## Looking through crystals of space group P4/mmm for the right maximum zone-centre phonon frequency without LO shift

In this example we search 8 crystals of space group P4/mmm for one with a maximum zone-centre phonon frequency without LO shift of 620.1 cm⁻¹, within 20.0 cm⁻¹. Each candidate's maximum zone-centre phonon frequency without LO shift is calculated in turn with PBEsol in the unnamed code.

The table below lists the mean atomic mass of each candidate, which is already known.

| candidate | mean atomic mass (u) |
|---|---|
| MgSc2ZrO6 | 30.1 |
| HfTiB2 | 62.0 |
| BaLa2HfO6 | 69.0 |
| AlNi2Cu | 52.0 |
| Ti2TaRu3 | 96.6 |
| Y3Zn2Pd | 84.0 |
| Ta2IrW | 184.5 |
| Li6BrClO2 | 18.9 |

We can use earlier results for crystals of space group P4/mmm here: those with a higher mean atomic mass mostly have a lower maximum zone-centre phonon frequency without LO shift, so this guides the choice.

The search starts with MgSc2ZrO6, for which we obtain 759.8 cm⁻¹.

We are above the target, so we go to HfTiB2, whose mean atomic mass is higher at 62.0 u. This gives 633.2 cm⁻¹.

That is close enough to the target of 620.1 cm⁻¹, so the search ends with this crystal.